## Target volume per atom for Nb12Al3In (Pmmm): search over strain along [010] under uniaxial stress

Calculations with PBEsol in VASP are used to determine the strain along [010] under uniaxial stress at which the volume per atom of Nb12Al3In (Pmmm) equals 17.33 Å³, within 0.01 Å³. Calculations are available only at the following settings: -1.5, -0.75, 0, +0.75 and +1.5 %.

The search starts at −0.75 %, with a result of 17.23 Å³. It is known that stretching a crystal usually gives it more volume. As the value was too low, the search moved to 0 %, and the result was 17.28 Å³. Linear estimation from the last two runs places the target near +0.75 %. The closest available setting, +0.75 %, gives 17.33 Å³. This meets the target within the tolerance. In total, three runs were needed.